We screen 10 crystals that contain manganese for a band gap of 3.0 eV, allowing 0.2 eV, with sequential HSE06 calculations in the unnamed code.

The following table collects the mean nearest-neighbour distance of each candidate as obtained in earlier calculations.

| candidate | structure | mean nearest-neighbour distance (Å) |
|---|---|---|
| La2MnCdO6 | R-3 | 2.0277 |
| MnNiF6 | R-3 | 1.8280 |
| V7Mn | I4/mmm | 2.5123 |
| ZrMnIrGe | F-43m | 2.6784 |
| MnAlCu2 | Heusler | 2.6042 |
| SrMnWO6 | P312 | 1.9636 |
| MnIr | P4/mmm | 2.7085 |
| TiMnIrGe | F-43m | 2.5802 |
| Sr2MnO3 | Immm | 2.1355 |
| MnCu2SiS4 | Pmn2_1 | 2.2185 |

The choice of candidates follows a trend seen in earlier results for crystals that contain manganese. In these, a larger mean nearest-neighbour distance usually comes with a smaller band gap. The first candidate is SrMnWO6, whose band gap comes out at 3.9 eV. This is too high, so we turn to a crystal with a larger mean nearest-neighbour distance: Sr2MnO3, with a mean nearest-neighbour distance of 2.1355 Å, gives 0.0 eV. A straight line through the last two results puts the target at a mean nearest-neighbour distance of about 2.0033 Å. Of the remaining candidates, La2MnCdO6 comes closest (2.0277 Å) and gives 3.4 eV. The search does not yield a crystal. By the guiding rule and the computed results, a suitable crystal has a mean nearest-neighbour distance above 2.0277 Å and below 2.1355 Å. None of the candidates left untried meets this condition. The nearest value among the results belongs to La2MnCdO6 and amounts to 3.4 eV.